**The biaxial strain in the (010) plane at which WMo3Se8 (Pmm2) reaches a target effective hole mass**

The question here is which biaxial strain in the (010) plane sets the effective hole mass of WMo3Se8 (Pmm2) to 1.015 mₑ, within 0.009 mₑ, and we answer it with r2SCAN+rVV10 calculations in VASP 6.6.1. Only the settings -1.5, -0.75, 0, +0.75 and +1.5 % are open to calculation.

A first calculation at 0 % gives 0.912 mₑ. The result falls short of the target, but one run alone does not indicate the direction. A second run at +0.75 % gives 0.866 mₑ. A straight line through the last two runs reaches the target at about -1.68 %. The nearest available setting is -1.5 %, and it gives 1.009 mₑ. The result meets the target within the tolerance, and the search stops after three runs.